Screening of crystals that contain cadmium for a target bulk modulus

Which of 10 crystals that contain cadmium has a bulk modulus of 123.49 GPa, within 3.00 GPa? The bulk modulus is calculated with PET-OMAD-S in UPET, one candidate at a time. In the following table, the volume per atom known from earlier calculations is shown for each candidate.

```
candidate      structure  volume per atom (Å³)
Cd4Hg4Te3Se4S        R3m                 30.23
CdNi3C             Pm-3m                 11.03
Li2MgCd            F-43m                 18.66
ZnCdO2             P-4m2                 13.80
Cd4TeS3               Cm                 26.90
MgCd3Te4              Cm                 34.04
GaCdSbSe             R3m                 28.32
Cd6TeSe3S2            Cm                 27.84
Cd2Hg3Se2S3          R3m                 26.42
CaCdC2O6             R-3                 11.78
```

Earlier results for crystals that contain cadmium show that a larger volume per atom mostly goes with a lower bulk modulus. This is used to guide the choice of candidates.

A first calculation is made for Cd4Hg4Te3Se4S, giving 46.04 GPa.

The value falls short of the target. Next, Li2MgCd is chosen for its smaller volume per atom (18.66 Å³), and 32.04 GPa is obtained.

The result for Li2MgCd moved away from the target, contrary to the rule of thumb, so the volume per atom is evidently not the only factor. The search is continued. As the value lies below the target, CdNi3C is selected, having a smaller volume per atom of 11.03 Å³. It gives 197.49 GPa.

A straight line through the last two results puts the target at a volume per atom of about 14.44 Å³. Of the candidates left, ZnCdO2 comes nearest, at 13.80 Å³. It gives 121.63 GPa.

The target, 123.49 GPa, is met by this crystal, which is therefore the one sought.